Which strain along [0001] under uniaxial stress brings Zn2TeS (R3m) to the set volume per atom

Goal: find the strain along [0001] under uniaxial stress at which the volume per atom of Zn2TeS (R3m) reaches 23.32 Å³, within 0.01 Å³. Calculations with PBEsol in Quantum ESPRESSO 7.5 answer this. Possible settings: -1.5, -1, -0.5 and 0 % only.

The first run, at 0 %, gives 23.43 Å³. Current result too high, and stretching a crystal usually gives it more volume, so the search moves to -0.5 %. Result: 23.37 Å³. A straight line through the last two runs reaches the target at about -0.92 %. The nearest available setting is -1 %, which gives 23.32 Å³. Done. At -1 % the result is 23.32 Å³, within range of 23.32 Å³, after three runs.

All runs above, in order of execution:

```
strain (%)  volume per atom (Å³)
0                          23.43
-0.5                       23.37
-1                         23.32
```